Tuning the band gap of Ti2SeS3 (single layer) through the strain along a shortest lattice vector under uniaxial stress

Aim: find the strain along a shortest lattice vector under uniaxial stress at which Ti2SeS3 (single layer) has a band gap of 0.44 eV, within 0.01 eV, using revPBE in GPAW 26.7.0. Before these calculations, the crystal structures had been relaxed with LDA. The only available settings are -1, 0, +1 and +2 %.

The first run, at +2 %, gives 0.52 eV.

Because the first run already sits at the end of the available range and its result is too high, the search continues on the one remaining side with +1 %, which yields 0.45 eV. The result is within tolerance, which ends the search after two runs.